Screening of crystals of space group P-6m2 that contain palladium for a set transverse speed of sound

Among 13 crystals of space group P-6m2 that contain palladium, a crystal with a transverse speed of sound of 3.35 km/s, within 0.07 km/s, is sought. Each transverse speed of sound comes from a PET-OMat-S calculation in UPET, done one candidate after another.

Each candidate's mean nearest-neighbour distance, known from earlier calculations, is given in the following table.

| candidate | mean nearest-neighbour distance (Å) |
|---|---|
| Fe3Pd | 2.4374 |
| InPd4Bi | 2.7338 |
| DyFePd4 | 2.7100 |
| Co3Pd | 2.4889 |
| Ti4PdSi | 2.5633 |
| CoNi4Pd5 | 2.6258 |
| Mn3Pd | 2.4911 |
| Ni3Pd | 2.4960 |
| ZnPd4Pb | 2.6600 |
| FeCo2Pd | 2.5088 |
| Al2AgPdSn2 | 2.7277 |
| Ag2AuPd | 2.8587 |
| Fe2CoPd | 2.5213 |

Among crystals of space group P-6m2 that contain palladium, a larger mean nearest-neighbour distance has mostly gone with a lower transverse speed of sound in earlier results. The search uses this as a guide.

Starting with Ti4PdSi, the transverse speed of sound comes out as 2.75 km/s.

Too low. Next comes Fe3Pd, whose mean nearest-neighbour distance is smaller at 2.4374 Å, and it gives 3.37 km/s.

That value lies within the tolerance, and the search among crystals ends here after two runs.